At which share of P replaced by N does Ga4AsP3 (Amm2) reach a lattice parameter a of 3.3986 Å, within 0.0200 Å? This is determined by calculations with PBEsol in VASP 6.6.1. Runs exist for 0, 33.3, 66.7, 83.3 and 100 % only. Other settings are not covered.

The first run, at 83.3 %, gives 3.4399 Å. Too high. To find the direction, the next run is made at 66.7 %, giving 3.5375 Å. Reversing direction, the run at 100 % gives 3.3496 Å. Between 83.3 % and 100 %, which are neighbours in the set of settings, the result crosses 3.3986 Å without coming within the tolerance. Closest: 83.3 %, 3.4399 Å. Estimated position of 3.3986 Å by linear interpolation: about 91 %.

Table of runs, in the order performed:

| share replaced (%) | a (Å) |
|---|---|
| 83.3 | 3.4399 |
| 66.7 | 3.5375 |
| 100 | 3.3496 |